The task is to find the biaxial strain in the (001) plane at which HfTiO4 (P2_1) has a strain normal to the plane of -0.57 %. A result within 0.10 % counts. We use PBEsol in VASP. The available settings are -1.6, -0.8, +0.8 and +1.6 %. No values in between can be computed here.

We begin with a run at -1.6 %. It returns 1.38 %.
Physics tells us that a crystal that is stretched in a plane usually gets thinner across it. The value is too high, so we step to -0.8 %. The result is 0.67 %.
Fit a straight line to the last two points. The target falls at roughly +0.60 %. So we run at +0.8 %, the nearest setting. We get -0.64 %.
The result lies within the tolerance. The search is over after three runs.